At which pressure does the lattice parameter a of HfSi4Ge4C (R3m) reach 3.4271 Å, within 0.0080 Å? Calculations with PBEsol in Quantum ESPRESSO 7.5 answer this. Only a discrete set of settings can be examined here, namely 0, 2.5, 5 and 7.5 GPa.

At 5 GPa, the starting point, the result is 3.3801 Å.

The value so far is too low. Since pressure usually shortens the lattice parameters, the next setting lies on the side that corrects this, and it is 0 GPa. It gives 3.5054 Å.

A straight line through the last two points meets the target at about 3.1 GPa. The nearest available setting, 2.5 GPa, yields 3.4243 Å.

This is close enough to the target, and no further run is needed.